At which biaxial strain in the (010) plane does the volume per atom of AlIn4As4P (Cm) reach 26.105 Å³, within 0.050 Å³? We answer this with PET-OMAD-S calculations in UPET 0.3.1. Only -3, -2, -1 and 0 % are available as settings for the runs.

We begin with 0 %, which gives 26.433 Å³. With the value too high, we turn to −2 %, because stretching a crystal usually gives it more volume. This run gives 25.790 Å³. A straight line through the last two points meets the target at roughly −1.0 %. At −1 %, the nearest setting, we get 26.101 Å³. This meets the target of 26.105 Å³ within the tolerance, which ends the search after three runs.

Here are all of these runs in one table, in the order we ran them.

| strain (%) | volume per atom (Å³) |
|---|---|
| 0 | 26.433 |
| −2 | 25.790 |
| −1 | 26.101 |